**Biaxial strain in the (0001) plane required for a target density in GeBiSb3Te7 (P3m1)**

This search determines the biaxial strain in the (0001) plane that gives GeBiSb3Te7 (P3m1) a density of 6.620 g/cm³ within 0.004 g/cm³. Each run is a rev-vdW-DF2 calculation in VASP 6.6.1. The available settings are limited to 0, +0.5, +1 and +1.5 %.

At +1.5 %, the first calculation gives 6.561 g/cm³. So far the result is too low. It is known that stretching a crystal usually lowers its density. This points to +0.5 % as the next setting, and it gives 6.621 g/cm³. This meets the target within the tolerance. The search ends after two runs.